Adjustment of strain along [001] under uniaxial stress to reach a specified mean nearest-neighbour distance for Zn2Al5Cu3 (Cm)

A target mean nearest-neighbour distance of 2.4801 Å for Zn2Al5Cu3 (Cm), within 0.0010 Å, is approached by varying the strain along [001] under uniaxial stress, with each run computed using PET-OMAD-S in UPET. No settings other than -2.4, -1.2, 0, +1.2 and +2.4 % were available for the calculations.

The first run, at +1.2 %, gives 2.4844 Å.

0 % was tried next, because the value so far was too high and stretching a crystal usually moves its atoms apart. It gave 2.4800 Å.

The target of 2.4801 Å is thus met within the tolerance, and no further runs were required.